Calculations with PBEsol in VASP are used to determine the pressure at which the lattice parameter b of Lu2NbVO8 (C2) equals 10.7504 Å, within a tolerance of 0.0070 Å. Only the settings 0, 1.5, 3 and 4.5 GPa can be used in the calculations.

A first calculation is made at 0 GPa. The result is 10.8425 Å. The value obtained so far is too high. Since pressure usually shortens the lattice parameters, the next run uses 3 GPa, which gives 10.7513 Å. With this value the target of 10.7504 Å is met within the tolerance, and the search is finished.